Among 12 crystals of three elements, the one with an effective electron mass of 0.565 mₑ, within 0.030 mₑ, is sought. The effective electron mass is calculated for one candidate at a time, with GLLB-SC in GPAW 26.7.0. For the structures, an earlier relaxation with PBE was used.

Earlier work provides minimum direct gap for each candidate, as listed in the following table.

| candidate | structure | minimum direct gap (eV) |
|---|---|---|
| SnPbO3 | cubic perovskite | 4.128 |
| ZnSnH6 | Imma | 2.202 |
| Li2CO3 | C2/c | 8.723 |
| MgCdS2 | R-3m | 3.010 |
| Al2InSb3 | P3m1 | 1.133 |
| Si2GeO6 | C222 | 7.845 |
| Ti3Bi4O12 | C2/m | 4.154 |
| HfPtGe | half-Heusler | 1.437 |
| ScGaN2 | P3m1 | 3.639 |
| Sc2InN3 | P-3m1 | 2.462 |
| Ga2AsP | R3m | 1.400 |
| Hf3SnO8 | Cmmm | 5.380 |

It has been found for crystals of three elements that, where the minimum direct gap is larger, the effective electron mass is mostly larger as well. This guides the search.

1. The search begins with SnPbO3. It gives 0.290 mₑ.
2. The value is too low. The next candidate, Hf3SnO8, has a larger minimum direct gap (5.380 eV). For it, 0.566 mₑ is obtained.

With this crystal, the search is complete after two runs.